The question for MgCdS2 (R-3m) is at which biaxial strain in the (0001) plane its minimum optical phonon frequency reaches 106.46 cm⁻¹, within 0.40 cm⁻¹. We answer it with PBE calculations in VASP. The setup allows runs at -1.5, -0.75, 0, +0.75 and +1.5 % only, and nothing in between.

The search begins at −0.75 %, with a result of 108.49 cm⁻¹. That is too high, and one run does not tell us which way to go, so we made a second run at +0.75 %. It gives 104.50 cm⁻¹. The last two runs define a straight line that crosses the target at about +0.01 %. At 0 %, the closest setting we can use, the result is 106.71 cm⁻¹. The value is within the tolerance, and we stopped the search at this point, after three runs in total.